Among 13 crystals of space group P3m1 that contain nitrogen, one is sought whose elastic constant C44 equals 46 GPa within 4 GPa. Each candidate is calculated in turn with MACE-MPA-0 in MACE 0.3.16.

From earlier calculations, the formation energy is known for every candidate. The values are shown below.

```
candidate    formation energy (eV/atom)
TaNb5N6                          -0.784
NbVN                             -0.838
VCrWN3                           -0.572
YAlInN3                          -0.743
HfNbCrN3                         -1.081
HfTiRuN3                         -1.045
AlGa2BAs2N2                      -0.249
ZrHf2TaN4                        -1.597
In6As3P2N                        -0.101
ZrCrSiN3                         -0.698
Ga6AsN5                          -0.355
GaBPN                            -0.308
Al2B2AsPN2                       -0.645
```

Earlier results for crystals of space group P3m1 that contain nitrogen indicate that the formation energy and the elastic constant C44 mostly move in opposite directions. Candidates with a higher formation energy are therefore expected to have a lower elastic constant C44.

For the first candidate, In6As3P2N, the calculated elastic constant C44 is 22 GPa.

Because the last result is too low, the search moves to a crystal with a lower formation energy, namely Ga6AsN5 (-0.355 eV/atom). The result is 44 GPa.

This is close enough to the target of 46 GPa, and the search among the crystals ends here.